## Dependence of the density of TiFe2 (P6_3/mmc) on biaxial strain in the (0001) plane

At which biaxial strain in the (0001) plane does the density of TiFe2 (P6_3/mmc) equal 7.57 g/cm³, within 0.03 g/cm³? The question is answered by SevenNet-l3i5 calculations in SevenNet 0.13.0. No settings other than -4.5, -3, -1.5 and 0 % are accessible to calculation.

A first calculation at 0 % gives a value of 7.06 g/cm³. At this stage the result was too low. It is known that stretching a crystal usually lowers its density. Accordingly, the search moved to -1.5 %, where the calculated value was 7.26 g/cm³. The straight line through the two most recent points crosses the target at about -3.8 %. A run at -4.5 %, the nearest available setting, gives 7.57 g/cm³. This satisfies the tolerance. In total the search comprised three runs.